The question is which of 13 crystals that contain lead has a minimum direct gap of 4.543 eV, within 0.100 eV. The minimum direct gap is calculated for one candidate at a time, with HSE06@PBE in GPAW. The geometries come from an earlier relaxation with PBEsol, a separate method. For every candidate, the mean atomic mass is known beforehand. The following table gives it.

| candidate | structure | mean atomic mass (u) |
|---|---|---|
| CsPbI3 | Pnma | 144.2 |
| CaPbS2 | R-3m | 77.8 |
| CdPb4SeS4 | Cm | 114.8 |
| SrHf2PbO6 | Amm2 | 74.8 |
| Nb2PbO6 | R3 | 54.3 |
| BaSn2PbO6 | P4/mmm | 67.8 |
| Na2PbO2 | P2_12_12_1 | 57.0 |
| Pb2OF5 | C2/m | 65.7 |
| PbI2 | rutile | 153.7 |
| PbZrO3 | Amm2 | 69.3 |
| HfSnPb2O6 | P4mm | 80.8 |
| BeCd2PbSe4 | Pmm2 | 94.6 |
| CdSn2PbS4 | C2/m | 85.7 |

Within crystals that contain lead, crystals with a higher mean atomic mass mostly show a smaller minimum direct gap. This comes from earlier results. It guides which candidate we try. We start with CdPb4SeS4. The calculation gives 1.263 eV. This is below the target. A lower mean atomic mass should help. Nb2PbO6 has a mean atomic mass of 54.3 u, and its result is 4.548 eV. The value meets the target of 4.543 eV. The search ends with this crystal.